## Searching crystals of space group R3 for a target band gap

One candidate at a time, HSE06 calculations in VASP give the band gap of 12 crystals of space group R3, with the aim of reaching 3.31 eV within 0.10 eV. All structures used here had first been relaxed with PBE. The mean atomic mass of each candidate is already known and is listed below.

```
candidate   mean atomic mass (u)
Li2NbSbO6                   32.5
NaTaAgSbO6                  53.0
ZrHfCd2O6                   59.1
Hf2AgSbO6                   68.3
LaYScSbO6                   49.1
GaBi3O6                     79.3
Sc3GaO6                     30.1
LaGaBi2O6                   72.3
LaFe2BiO6                   55.6
Mg2SiGeO6                   24.5
Mg2ZrSiO6                   26.4
Ga3InO6                     42.0
```

Since earlier results for crystals of space group R3 show that those with a higher mean atomic mass mostly have a smaller band gap, the mean atomic mass of each candidate offered a guide to where its band gap would lie.

1. The search starts with Li2NbSbO6, which gives a band gap of 4.08 eV.
2. The result is too high. Turning to a higher mean atomic mass, the next candidate is Ga3InO6 (42.0 u), which gives 3.56 eV.
3. A straight line through the last two results puts the target at a mean atomic mass of about 46.6 u. Of the candidates left, LaYScSbO6 comes nearest (49.1 u), and it gives 4.01 eV.
4. For LaYScSbO6, the value moved away from the target. The mean atomic mass is evidently not the only factor, and the search continues. With the value too high, a candidate with a higher mean atomic mass follows. ZrHfCd2O6, whose mean atomic mass is 59.1 u, gives 3.87 eV.
5. With the value too high, a candidate with a higher mean atomic mass follows. Hf2AgSbO6, whose mean atomic mass is 68.3 u, gives 4.20 eV.
6. The result for Hf2AgSbO6 moved away from the target, against the rule of thumb, so the mean atomic mass is not all that counts. The search continues. With the value too high, a candidate with a higher mean atomic mass follows. GaBi3O6, whose mean atomic mass is 79.3 u, gives 3.29 eV.

The search ends here, as this crystal is the one that was looked for.